We want to find the biaxial strain in the (11-20) plane that brings the in-plane stress of ZrMo2N3 (P6_322) to 7.0 GPa, with a tolerance of 1.0 GPa, using LDA calculations in VASP. Only the settings -2.4, -1.2, +1.2 and +2.4 % are open to calculation, so the search proceeds over this list alone.

At -2.4 %, the starting point, the result is -15.3 GPa. At this stage the value is too low. It is known that more stretching needs more tensile stress, and so the setting -1.2 % should bring the value closer to the target. The run gives -7.6 GPa. From a linear estimate through the last two runs, the target should lie near +1.1 %. The closest setting on offer is +1.2 %, which gives 7.1 GPa. Since this is close enough to the target of 7.0 GPa, no further runs are needed.